Calculations with PBEsol in VASP are used to answer one question: at which biaxial strain in the (010) plane does Si3Ge3N8 (Pm) reach a minimum direct gap of 2.83 eV, within 0.03 eV? The choice is restricted. Runs are possible at 0, +0.75, +1.5 and +2.25 %, and not at values in between.

The first run, at 0 %, gives 3.18 eV. The first setting tried was the outermost one available. The value it produced was too high. Only one direction is left open. The next run uses +1.5 % and returns 2.82 eV. That value is near enough to the target, so we stop after two runs.